At which strain along [110] under uniaxial stress does the transverse strain of AlSb (zinc blende) reach −0.788 %, to within 0.070 %? Calculations with PBE in VASP 6.6.1 can answer that. Here the choice is restricted: a run can be set up at -3, -1.5, +1.5 and +3 %, but nowhere else.

A first calculation is made at −1.5 %. It returns 0.364 %. It is well established that a crystal that is stretched in one direction usually shrinks across it. Given that the current value is too high, +1.5 % is the natural next choice, and it yields −0.370 %. Going by a straight line through the last two runs, the target should be near +3.2 %. The nearest setting, +3 %, produces −0.745 %. Close enough: the search is complete.

For reference, the following table collects each run from the account above, in the order it was done.

| strain (%) | transverse strain (%) |
|---|---|
| −1.5 | 0.364 |
| 1.5 | −0.370 |
| 3 | −0.745 |